The task is to find the pressure that brings the lattice parameter a of GaN (wurtzite) to 3.17 Å, within 0.01 Å. Each run is a calculation with Stillinger-Weber in LAMMPS. The choice of setting is limited. A run can be made at 0, 4, 8 and 12 GPa only.

A first calculation at 0 GPa yields 3.19 Å. So far the result is too high. It is known that pressure usually shortens the lattice parameters. The search therefore moves to 8 GPa. The value there is 3.15 Å. A straight line through the last two runs reaches the target at about 4.0 GPa. The nearest available setting is 4 GPa. It gives 3.17 Å. At 4 GPa, the result of 3.17 Å is acceptable. The search is complete.